We want to find, among 9 crystals that contain oxygen, one with an effective electron mass of 0.50 mₑ, give or take 0.01 mₑ. I calculate the effective electron mass with PW91 in FLEUR for one candidate after the other. Before these calculations, the structures had been relaxed with r2SCAN.

Here is the band gap of each candidate, as known from earlier calculations:

| candidate | structure | band gap (eV) |
|---|---|---|
| BaSrO4 | P4/mmm | 2.6 |
| MgZrO3 | cubic perovskite | 0.8 |
| SrZrO3 | cubic perovskite | 3.4 |
| CaZrO3 | cubic perovskite | 3.3 |
| La2ScAlO6 | I4/m | 3.6 |
| BaZrO3 | cubic perovskite | 3.2 |
| PbZrO3 | cubic perovskite | 2.4 |
| BaHfSO2 | P4/mmm | 2.1 |
| ZrTiSn2O6 | Fm-3m | 1.8 |

In earlier results for crystals that contain oxygen, the ones with a larger band gap were mostly also the ones with a larger effective electron mass, and that guided the order of the search.

I started with PbZrO3, which gave 0.28 mₑ.

Since the result is below the target, I moved to a larger band gap and took La2ScAlO6 (3.6 eV), which gave 0.73 mₑ.

A linear estimate from the last two results points to a band gap of about 3.0 eV. I took BaZrO3, the nearest of those left with 3.2 eV, and got 0.51 mₑ.

Since that is close enough to 0.50 mₑ, this crystal is the one the search was meant to find, and the search ends after three runs.